This section searches 9 crystals of space group Pm-3m for one with a transverse speed of sound of 4.02 km/s. A deviation of 0.08 km/s is allowed. Each candidate is calculated separately with PET-OMat-S in UPET 0.3.1. The mean atomic mass does not need to be calculated. The table lists it for every candidate.

\begin{tabular}{lr}
\hline
candidate & mean atomic mass (u) \\
\hline
NdB6 & 29.87 \\
Sc3GaC & 43.32 \\
Mg8SiGe3 & 36.70 \\
CdIr3N & 140.62 \\
Nb4CN3 & 53.21 \\
InFe3C & 58.87 \\
Ti3NiSi8 & 35.58 \\
Fe4C & 47.08 \\
Ti8Mn4BeOs3 & 73.90 \\
\hline
\end{tabular}

The choice of candidate follows earlier results. For crystals of space group Pm-3m, the transverse speed of sound mostly falls as the mean atomic mass rises.

For the first run, I chose NdB6. Its calculated transverse speed of sound is 4.55 km/s. Since the value is too high, the search moves to a higher mean atomic mass. The next candidate is Fe4C, with 47.08 u. It gives 2.53 km/s. From the last two results, a straight line points to a mean atomic mass near 34.39 u. Among those left, Ti3NiSi8 has the closest value, 35.58 u. The calculation gives 2.84 km/s. After three runs, no matching crystal was found. The search rule and the earlier results set the expected mean atomic mass between 29.87 u and 35.58 u. However, no untried candidate has a mean atomic mass in this interval. The nearest result belongs to NdB6, with a value of 4.55 km/s.